For YS (rock salt), we search for the share of S replaced by P that brings the volume per atom to 19.8 Å³ within 0.1 Å³. Each run is an LDA calculation in GPAW 26.7.0. The choice is limited to 0, 25, 50, 75 and 100 %. Runs at other settings are not possible.

Our starting point is 25 %, which gives 20.2 Å³. Since the result is too high and the direction is not yet known, a second run follows at 75 %, giving 21.0 Å³.

From the last two runs, a linear estimate gives about 0 %. At 0 %, the nearest available setting, the result is 19.8 Å³. This is within the tolerance, so the search ends here.